We want to find, among 15 films that contain iron, a crystal with a net spin moment per atom of 0.7 μB, allowing 0.1 μB either way. The net spin moment per atom is calculated one candidate after another with PBE in SIESTA 5.4.2. We start from structures that had already been relaxed with PBEsol. Earlier calculations give the density of states near the Fermi level of each candidate, as listed in the table below.

| candidate | crystal structure | film | DOS within 0.2 eV of the Fermi level (states/eV per atom) |
|---|---|---|---|
| KFe2As2(101) | I4/mmm | 7.1 Å | 0.771 |
| FeNi3B4(010) | Amm2 | 5.7 Å | 0.491 |
| FePt2Mo(110) | P4/mmm | 3.8 Å | 0.847 |
| RbFe2As2(101) | I4/mmm | 7.2 Å | 0.755 |
| FeCo2Pt(110) | Pmmm | 6.3 Å | 1.093 |
| FeCo2Ni2(100) | C2/m | 3.5 Å | 1.338 |
| FeGe2(101) | I4/mcm | 9.4 Å | 0.526 |
| FeCo4(100) | C2/m | 3.6 Å | 1.107 |
| Fe3Co2Ni(100) | Cmmm | 7.6 Å | 0.902 |
| Fe2NiRu(110) | P4/mmm | 4.2 Å | 1.498 |
| FeNi2Pd2Pt(100) | C2 | 6.5 Å | 1.137 |
| Fe3Ni2(110) | C2/m | 7.5 Å | 1.081 |
| FeCo(100) | Cmmm | 6.9 Å | 0.979 |
| Fe2Ni(10-11) | CdI2 type | 7.9 Å | 1.090 |
| FePd(11-20) | R-3m | 8.0 Å | 0.827 |

The search is guided by a trend seen in earlier results for films that contain iron. In these, the ones with a higher density of states near the Fermi level mostly have a larger net spin moment per atom as well. For Fe3Ni2(110), our first candidate, the result is 1.9 μB. We are above the target and therefore move to a lower density of states near the Fermi level. For FeGe2(101), at 0.526 states/eV per atom, we find 0.5 μB. We are below the target and therefore move to a higher density of states near the Fermi level. For KFe2As2(101), at 0.771 states/eV per atom, we find 0.7 μB. This is the crystal we were looking for, and it took three runs to find it.